We look for a crystal with a density of 2.9 g/cm³, within 0.2 g/cm³, among 11 crystals that contain oxygen. Candidates are calculated one at a time with SCAN, using VASP 6.6.1. The known mean atomic mass of all candidates is listed below.

| candidate | mean atomic mass (u) |
|---|---|
| HfO2 (fluorite) | 70.16 |
| SiO2 (P6_422) | 20.03 |
| TiO (CsCl type) | 31.93 |
| BPO4 (I-4) | 17.63 |
| SnO (Pmn2_1) | 67.35 |
| KNbO3 (cubic perovskite) | 36.00 |
| CoO (WC type) | 37.47 |
| MgO (WC type) | 20.15 |
| AlO (CsCl type) | 21.49 |
| CoO (rock salt) | 37.47 |
| Al2O3 (P-3m1) | 20.39 |

In earlier results for crystals that contain oxygen, the mean atomic mass and the density mostly rise together, so that a higher mean atomic mass tends to mean a higher density. The candidates are picked with this in mind.

A first calculation for CoO (WC type) gives a density of 6.7 g/cm³. The result is above the target. We therefore move to a crystal with a lower mean atomic mass, namely BPO4 (17.63 u), which gives 2.8 g/cm³. This is the crystal the search was looking for.